### Finding a target band gap among crystals of space group P-42m

Which of 13 crystals of space group P-42m has a band gap of 1.5 eV, within 0.1 eV? We calculate the band gap one candidate at a time with PBEsol in Quantum ESPRESSO. The table below lists the mean nearest-neighbour distance for each candidate, taken from earlier calculations.

```
candidate   mean nearest-neighbour distance (Å)
AlGa2AsN4                                1.9501
AlGa2BN4                                 1.7415
YAl2GaN4                                 1.9707
In4As2PN                                 2.3698
ZnCdHg2Te4                               2.7135
Zr3HfO8                                  2.0708
Hg4Te2SeS                                2.6536
B4As2PN                                  1.8179
Au8SO3                                   2.0570
Ga4As2PN                                 2.1833
Al4SbAs2P                                2.4505
Si14GeSn                                 2.3732
Al4As2PN                                 2.1489
```

For crystals of space group P-42m, earlier results link a larger mean nearest-neighbour distance mostly to a smaller band gap. We pick candidates with this in mind. A first calculation for Al4As2PN yields 0.0 eV. The result falls short of the target. Next comes B4As2PN, whose mean nearest-neighbour distance is smaller at 1.8179 Å, and it yields 0.3 eV. Since the value is too low, we choose AlGa2BN4, with a smaller mean nearest-neighbour distance of 1.7415 Å, and obtain 2.9 eV. We now compare the remaining candidates with the range that the search rule and the results define: a mean nearest-neighbour distance between 1.7415 Å and 1.8179 Å. None of them lies inside it, and the search closes here. The nearest value so far is 0.3 eV, for B4As2PN.